Finding the pressure at which MgNi4Ge (P-6m2) reaches a target volume per atom

This search varies the pressure for MgNi4Ge (P-6m2) until its volume per atom comes within 0.1 Å³ of 11.2 Å³. Each run uses PET-OMat-S in UPET. Runs are possible only at 0, 5, 10 and 15 GPa.

The first try uses 0 GPa and yields 12.1 Å³. The current result is too high. It is known that pressure lowers the volume per atom. This points to 5 GPa, which gives 11.7 Å³. The linear estimate from the last two runs is about 11.2 GPa. We run at 10 GPa, the closest available setting, and get 11.4 Å³. The last two runs, joined by a straight line, point to about 13.3 GPa. The next run, at 15 GPa, the nearest available setting, gives 11.2 Å³. The value falls within the tolerance. No further run is needed.